Which biaxial strain in the (0001) plane gives the target minimum direct gap for BeTe (wurtzite)

I searched for the biaxial strain in the (0001) plane that gave BeTe (wurtzite) a minimum direct gap of 2.848 eV within 0.010 eV, calculating each setting with PBEsol in the unnamed plane-wave code. The set of settings open to calculation was -2.25, -1.5, -0.75 and 0 %, and nothing else.

At 0 %, the first result was 2.757 eV. The result from the first run, made at an end setting, was too low. Because no setting existed past that end, the search could only continue in one direction, and −0.75 % gave 2.854 eV.

That matched the target of 2.848 eV within the tolerance, so I stopped. For exactly 2.848 eV, interpolating between the runs gave a setting of about −0.704 %.